We seek, among 9 crystals of space group P3m1 that contain phosphorus, one whose longitudinal speed of sound is 6.246 km/s within 0.100 km/s, calculating the longitudinal speed of sound of one candidate at a time with LDA in GPAW 26.7.0. Candidates and their known mean atomic mass:

<table>
<tr><th>candidate</th><th>mean atomic mass (u)</th></tr>
<tr><td>GaInP2</td><td>61.62</td></tr>
<tr><td>InBPN</td><td>42.65</td></tr>
<tr><td>GaAlP2</td><td>39.66</td></tr>
<tr><td>GaBP2</td><td>35.62</td></tr>
<tr><td>AlTlAsP</td><td>84.31</td></tr>
<tr><td>Al3As2P</td><td>43.63</td></tr>
<tr><td>B2PN</td><td>16.65</td></tr>
<tr><td>Al3AsP2</td><td>36.30</td></tr>
<tr><td>Al2PN</td><td>24.74</td></tr>
</table>

In earlier results for crystals of space group P3m1 that contain phosphorus, the longitudinal speed of sound is mostly lower where the mean atomic mass is higher. This is used to select among the candidates.

1. First, GaAlP2. Result: 6.895 km/s.
2. Too high, so a crystal with a higher mean atomic mass is next: Al3As2P, with mean atomic mass 43.63 u. It gives 6.412 km/s.
3. Since the last result is too high, the next candidate has a higher mean atomic mass: GaInP2, at 61.62 u, giving 5.408 km/s.

After three runs, the search ends without a match. The results and the search rule place the required mean atomic mass between 43.63 u and 61.62 u, and none of the untried candidates falls in that range. The nearest value obtained is Al3As2P's, 6.412 km/s.